Search log for TaNbN2 (Pmm2): which pressure gives a lattice parameter c of 5.0031 Å, with a tolerance of 0.0030 Å? Each point is an LDA calculation in VASP. Runs can be done at 0, 5, 10 and 15 GPa only.

Starting point 0 GPa yields 5.0516 Å.

Result too high at this point. It is known that pressure usually shortens the lattice parameters. Following that, 10 GPa was tried and gave 5.0044 Å. Close enough to 5.0031 Å. Done after two runs.